Identifying a crystal with a prescribed Debye temperature among crystals of space group P2/m that contain platinum

The goal was to identify which of 8 crystals of space group P2/m that contain platinum has a Debye temperature of 310.4 K to within 7.0 K. For this purpose, the Debye temperature was calculated with PET-OMAD-S in UPET, one candidate after another. For all candidates, the mean atomic mass is available in advance and is summarized below.

```
candidate  mean atomic mass (u)
Cu3PtSn4                    108
PtSnO4                       63
CsKPtC2                      78
PtSnTe4                     137
Au3PtSn4                    158
Cu5Pt                        85
Ag3PtSn4                    124
Al2CuPt                      78
```

For crystals of space group P2/m that contain platinum, a higher mean atomic mass has mostly been found alongside a lower Debye temperature in earlier results, which informed the order in which candidates were examined.

For the first candidate, PtSnO4, we obtain a Debye temperature of 455.1 K.

As the value lies above the target, the search continued with Cu3PtSn4, which has a higher mean atomic mass of 108 u and gives 244.1 K.

Going by a linear estimate through the last two results, the target lies at a mean atomic mass near 94 u. Among the remaining crystals, Cu5Pt is closest with 85 u, and it gives 314.7 K.

Its value matches the target of 310.4 K within the tolerance, so this is the crystal that was sought.